**Target strain normal to the plane for Hf3NbN4 (C2/m): a scan over biaxial strain in the (010) plane**

At which biaxial strain in the (010) plane does Hf3NbN4 (C2/m) have a strain normal to the plane of -1.433 %, to within 0.200 %? We address this with PBEsol calculations in Quantum ESPRESSO. Runs were possible only at the settings -2.4, -1.2, +1.2 and +2.4 %.

The first run, at +1.2 %, gives -0.795 %. The result so far is too high. It is known that a crystal that is stretched in a plane usually gets thinner across it. The next run therefore uses +2.4 %. It gives -1.562 %. This is close enough to the target value of -1.433 %. The search therefore ends.